The biaxial strain in the (110) plane is sought at which the minimum optical phonon frequency of IrO2 (rutile) comes to 143.0 cm⁻¹ (tolerance 0.7 cm⁻¹). Method: MACE-MPA-0 in MACE 0.3.16. The available settings are 0, +0.5, +1 and +1.5 %, and no others.

Start at +1.5 %, which gives 146.3 cm⁻¹. With the extreme setting the value is too high, which leaves settings on one side only. +1 % comes next and gives 142.9 cm⁻¹. The target of 143.0 cm⁻¹ is met within the tolerance, and the search stops here. By interpolation, exactly 143.0 cm⁻¹ corresponds to about +1.015 %.